The lattice parameter c of Y4SiO8 (C2/m) versus the pressure, and where it meets the target

Using SevenNet-l3i5 in SevenNet 0.13.0, I searched for the pressure at which Y4SiO8 (C2/m) has a lattice parameter c of 9.71 Å, within 0.01 Å. Runs were only possible at 0, 1.5, 3 and 6 GPa, so the answer is limited to those points.

The first run, at 0 GPa, gives 9.86 Å.

So far the result is too high, and pressure usually shortens the lattice parameters. That points to 1.5 GPa, and running it gave 9.82 Å.

The last two results, joined by a straight line, hit the target at roughly 5.6 GPa. So next is 6 GPa, giving 9.71 Å.

That matches 9.71 Å within tolerance, so the search is done.